Among 11 crystals of space group P3m1 that contain phosphorus, we seek one whose band gap is 1.649 eV within 0.070 eV, calculating candidates one by one with PBE in FLEUR MaX-R8.1.

Each candidate comes with a known mean atomic mass, listed here.

```
candidate  mean atomic mass (u)
AlIn2P3                   58.26
In2PN                     68.66
GaInSbP                   84.32
GaIn2AsP2                 72.71
AlGa2SbP2                 58.36
AlGa5As5P                 65.10
GaIn2P3                   65.38
AlGa2P3                   43.23
Al4As3P                   45.46
Ga5InAsP5                 57.77
Ga3As2P                   65.00
```

Among crystals of space group P3m1 that contain phosphorus, a higher mean atomic mass mostly goes with a smaller band gap, according to earlier results. The search uses this trend to pick the next candidate. First, In2PN is calculated, giving a band gap of 0.000 eV. The next candidate, Al4As3P, has a lower mean atomic mass of 45.46 u, chosen because the last result was too low. Its result is 1.651 eV. This crystal is the one sought, which ends the search after two runs.